Sought is the pressure at which GaAlP2 (P3m1) has a mean nearest-neighbour distance of 2.31 Å (within 0.01 Å). Calculations with MACE-MPA-0 in MACE are used for this. No settings other than 0, 5, 10 and 20 GPa are accessible for the runs.

A starting run at 0 GPa yields 2.38 Å.

Because pressure usually brings the atoms closer together, a value that is too high indicates on which side the next setting should lie. The setting 10 GPa was taken and yielded 2.31 Å.

This result is accepted, as it falls within the tolerance of the target. The search required two runs.